This page records a search for the biaxial strain in the (001) plane that brings the density of Li2TaNbO6 (C2) to 5.850 g/cm³ (tolerance 0.010 g/cm³), using LDA as implemented in the unnamed code. The setting may take the values -2.25, -1.5, -0.75 and 0 % and no others.

The first run, at 0 %, gives 5.592 g/cm³. The result up to this point is too low. Given that stretching a crystal usually lowers its density, the setting −0.75 % is taken next, and it gives 5.682 g/cm³.

The last two runs, joined by a straight line, point to approximately −2.15 %. At −2.25 %, the closest available setting, the value is 5.854 g/cm³. This value meets the target within the tolerance, and the search is therefore complete.